# Setting the density of ZrH2 (I4/mmm) by adjustment of share of Zr replaced by Ti

Calculations with PBEsol in VASP are used to find the share of Zr replaced by Ti that brings the density of ZrH2 (I4/mmm) to 5.74 g/cm³ within 0.09 g/cm³. Only the following settings can be evaluated: 0, 25, 50, 75 and 100 %.

An initial run is made at 25 % and gives 5.39 g/cm³.

The value is too low, and one run alone does not indicate the direction of change. A second run at 75 % gives 4.50 g/cm³.

Drawing a straight line through the two most recent results gives an estimate of about 5 %. At 0 %, the nearest setting available, the value is 5.78 g/cm³.

This meets the tolerance, and the search is complete after three runs.

All runs discussed in the preceding text are summarized in the table below, in order of execution.

| share replaced (%) | density (g/cm³) |
|---|---|
| 25 | 5.39 |
| 75 | 4.50 |
| 0 | 5.78 |